The aim is to find, among 16 crystals of space group Pmmm, one with a maximum atomic spin moment of 3.199 μB to within 0.100 μB. I compute the maximum atomic spin moment for one candidate at a time using PBEsol in FLEUR MaX-R8.1.

Earlier calculations give the density of states near the Fermi level for each candidate, as summarised below.

| candidate | DOS within 0.2 eV of the Fermi level (states/eV per atom) |
|---|---|
| FeNiPdRh | 0.80 |
| Fe2Ni3Au3 | 1.23 |
| MnFe2Ni3 | 1.09 |
| FeNi2Pt | 1.06 |
| InNi3 | 1.08 |
| FeCoNi2 | 0.85 |
| MnCoNi5Au | 1.18 |
| MnFeNi5Pt | 0.72 |
| MnFeCoNi5 | 0.80 |
| Fe3Co3Pt2 | 1.04 |
| CoNiPdPt | 1.38 |
| FeNiPt2 | 1.08 |
| Co3Cu | 1.10 |
| Ni2PdPt | 1.52 |
| Mn2PdPt | 0.46 |
| Ni3Pt | 1.58 |

Earlier results for crystals of space group Pmmm show that those with a higher density of states near the Fermi level mostly have a smaller maximum atomic spin moment. I use this trend to guide the choice of the next candidate.

A first calculation for Ni2PdPt yields 0.738 μB. The value lies below the target, so I select MnFeCoNi5, with a lower density of states near the Fermi level of 0.80 states/eV per atom. I find 2.973 μB. Following a straight line through the last two results, the target should lie near a density of states near the Fermi level of 0.73 states/eV per atom. The closest remaining candidate, MnFeNi5Pt at 0.72 states/eV per atom, gives 3.219 μB. This crystal is the one sought, as its value is close enough to 3.199 μB to meet the tolerance.